The search looked for a band gap of 0.329 eV, within 0.060 eV, among 10 crystals that contain nitrogen. Each candidate was calculated in turn in VASP at the PBEsol level.

For all candidates, the mean atomic mass was known beforehand:

\begin{tabular}{lr}
\hline
candidate & mean atomic mass (u) \\
\hline
Sc4AlGa2BN8 (P1) & 29.32 \\
Mg2BiSbN4 (I-4m2) & 54.42 \\
AlGa4In3N8 (Pm) & 47.65 \\
Sc2AlN3 (R3) & 26.49 \\
AlGa2BN4 (P-42m) & 29.16 \\
HfVN2 (R-3m) & 64.36 \\
HfTi3C3N (R3m) & 46.52 \\
ScAl2InN4 (P4/mmm) & 33.72 \\
V2N (I4\_1/amd) & 38.63 \\
Cu2IN (P-6m2) & 67.00 \\
\hline
\end{tabular}

Earlier results for crystals that contain nitrogen showed that those with a higher mean atomic mass mostly had a smaller band gap, and this guided the choice of candidates. First, HfTi3C3N was taken, giving a band gap of 0.000 eV. Since the value fell short of the target, the next candidate was V2N, with a lower mean atomic mass of 38.63 u. Its result was 0.000 eV. A candidate with a lower mean atomic mass was needed because the result was too low. ScAl2InN4, with 33.72 u, gave 0.309 eV. This crystal matched the target of 0.329 eV, and the search was ended after three runs.